This example searches 13 crystals with the half-Heusler structure for an elastic constant C11 of 226.4 GPa, within 7.0 GPa. Using SevenNet 0.13.0 with SevenNet-0, we calculate the candidates one by one.

Each candidate's volume per atom has been calculated before, and the values are summarised below.

| candidate | volume per atom (Å³) |
|---|---|
| KInPd | 28.001 |
| LuHgSn | 26.733 |
| KInRh | 26.525 |
| AlGaAu | 19.150 |
| LuNiSb | 20.532 |
| YNiSb | 21.482 |
| TiNiSn | 17.531 |
| HfNiSi | 16.302 |
| ScNiSb | 19.147 |
| CoMoSi | 14.075 |
| VFeBi | 17.644 |
| MgHgBi | 28.849 |
| ZrCoP | 15.671 |

In earlier results for crystals with the half-Heusler structure, the volume per atom and the elastic constant C11 have mostly moved in opposite directions, so that a larger volume per atom usually means a lower elastic constant C11. We follow this pattern when choosing the next candidate.

The search starts with KInRh, which gives 80.9 GPa. Below the target: a smaller volume per atom is needed, and HfNiSi, at 16.302 Å³, gives 226.8 GPa. That is close enough to 226.4 GPa, and the search ends with this crystal.